Using B3LYP in the unnamed plane-wave code, we calculate the minimum direct gap of 14 crystals that contain aluminium one by one until one reaches 0.896 eV within 0.200 eV. The crystal structures stem from an earlier PBE relaxation.

The table lists the mean atomic mass of each candidate, which is already known.

| candidate | mean atomic mass (u) |
|---|---|
| Al2SbAs (P-4m2) | 63 |
| AlN (WC type) | 20 |
| AlIn5N6 (Pmm2) | 57 |
| TaAlN2O (Cc) | 50 |
| Al2BiAs (P-4m2) | 84 |
| Y2Sc2AlIn3N8 (P2) | 47 |
| AlN (NiAs type) | 20 |
| AlGa2InS6 (Cm) | 47 |
| AlN (wurtzite) | 20 |
| AlN (rock salt) | 20 |
| AlN (zinc blende) | 20 |
| AlGa2InO6 (Cm) | 38 |
| Al3In3Sb2AsP3 (P31m) | 70 |
| Al2AsP (P-4m2) | 40 |

The choice follows a trend in earlier results for crystals that contain aluminium: a higher mean atomic mass usually comes with a smaller minimum direct gap. The first candidate is Al2SbAs, and its minimum direct gap comes out as 1.851 eV. Too high. The next candidate, Al3In3Sb2AsP3, has a higher mean atomic mass (70 u) and yields 0.841 eV. That matches the target of 0.896 eV, and the search stops after two runs.